PBE calculations in CP2K, done one candidate at a time, are used to find which of 17 crystals of space group Immm has a volume per atom within 0.70 Å³ of 26.63 Å³. For all candidates, the mean atomic mass is known in advance:

| candidate | mean atomic mass (u) |
|---|---|
| CoPd2Si6 | 48.9 |
| Ti2VCN2 | 31.1 |
| Pd2Pt4Si2Ge | 124.7 |
| CdPb2Se3 | 127.3 |
| SnPb2S3 | 104.9 |
| CuPd3Sn2 | 103.4 |
| Li9BiSb2 | 42.9 |
| Rb2PtS2 | 86.0 |
| Lu2TaNbO8 | 62.6 |
| ZrHf2Nb2N5 | 70.4 |
| CoNi2Si6 | 38.3 |
| Ti2MoN3 | 39.0 |
| WMo3 | 117.9 |
| Co2PtGe6 | 83.2 |
| CoPt2Si6 | 68.6 |
| RbO | 50.7 |
| GaSbSe3 | 85.7 |

The choice is guided by earlier results for crystals of space group Immm, in which a higher mean atomic mass mostly goes with a larger volume per atom.

Starting with CoPd2Si6, we obtain 15.04 Å³.

Because the last result is too low, the next choice is SnPb2S3, a crystal with a higher mean atomic mass (104.9 u). It gives 26.55 Å³.

That is within the tolerance, so the search ends with this crystal.